Search for a target volume per atom among crystals of four elements

The search seeks, among 13 crystals of four elements, one with a volume per atom of 32.36 Å³ to within 0.70 Å³, calculating each candidate in turn with PBE in VASP. The table lists the known mean atomic mass of every candidate.

\begin{tabular}{lrr}
\hline
candidate & structure & mean atomic mass (u) \\
\hline
La2Al6NiPd & P4mm & 60.5 \\
Sc5Ni4Si2P4 & Immm & 42.6 \\
BaLiB3S6 & Cc & 33.6 \\
GeSb2Te3Se & Imm2 & 111.1 \\
ZrHf2SiO8 & Amm2 & 50.4 \\
V4Ga2PN & P-3m1 & 48.5 \\
Ni3RuSi3Ge & Pm & 54.3 \\
ZrNbSi2O8 & I-4m2 & 30.7 \\
Hf2MoCN2 & Imm2 & 82.2 \\
Al6SbAs4P & Cm & 51.2 \\
Zr2InMo2Te8 & Imm2 & 116.2 \\
FeNiGe2O6 & R-3 & 35.6 \\
Mg4NiPt4Sn6 & R3m & 109.9 \\
\hline
\end{tabular}

In earlier results for crystals of four elements, those with a higher mean atomic mass mostly showed a larger volume per atom. Candidates are chosen with this in mind.

Starting with Hf2MoCN2, the result is 11.47 Å³. Too low, so the search turns to a higher mean atomic mass, choosing GeSb2Te3Se (111.1 u), which gives 32.53 Å³. This crystal meets the criterion, and the search concludes after two runs.